## Biaxial strain in the (0001) plane as a route to a target density in MoN (NiAs type)

At which biaxial strain in the (0001) plane does the density of MoN (NiAs type) reach 9.00 g/cm³, within 0.01 g/cm³? Calculations with PBE in VASP answer this. Runs could be performed at 0, +0.5, +1 and +1.5 % and at no other settings.

To begin with, a run at 0 % gives 9.06 g/cm³.

The value so far was too high. Since stretching a crystal usually lowers its density, the next run moved to +1 %, which gave 8.93 g/cm³.

On a straight line through the two latest results, the target falls at about +0.46 %, and the run at +0.5 %, the nearest available setting, gives 9.00 g/cm³.

Since this is within the tolerance of the target value, the search was complete after three runs.